### SnTe (CsCl type): setting the pressure by volume per atom

For SnTe (CsCl type), the question is which volume per atom gives a pressure of 1.6 GPa, to within 0.1 GPa. It is answered with HSE06 calculations in the unnamed plane-wave code. Calculations are restricted to 27.981, 29.172, 29.473, 29.767 and 30.362 Å³, with no values in between.

Starting at 29.473 Å³ gives -0.4 GPa.

With the result too low and given that a smaller volume means a higher pressure, the search moves to 29.172 Å³: -0.2 GPa.

Not yet far enough, so the search continues to 27.981 Å³, which gives 1.6 GPa.

That meets the target of 1.6 GPa within the tolerance, and the search stops after three runs.